# In search of the right biaxial strain in the (0001) plane: the bulk modulus of AlGa2N3 (P3m1)

Calculations with PBEsol, performed in Quantum ESPRESSO, are used to locate the biaxial strain in the (0001) plane at which AlGa2N3 (P3m1) has a bulk modulus of 185.4 GPa, within 3.0 GPa. Calculations are available only at the following settings: 0, +1, +2 and +3 %.

The search begins at 0 %, where the result is 193.4 GPa. Since the first run already used an extreme setting and its result came out too high, there was no choice about the direction of the next step. That step was +2 %, with a result of 168.2 GPa. A straight line through the previous two results meets the target at approximately +0.6 %. Running at the nearest available setting, +1 %, gives 180.5 GPa. This search finds no suitable setting. The results for the neighbouring settings 0 % and +1 % enclose 185.4 GPa, though neither comes within the tolerance. The nearer result belongs to +1 %, at 180.5 GPa, and a linear interpolation between the pair meets the target at about +0.6 %.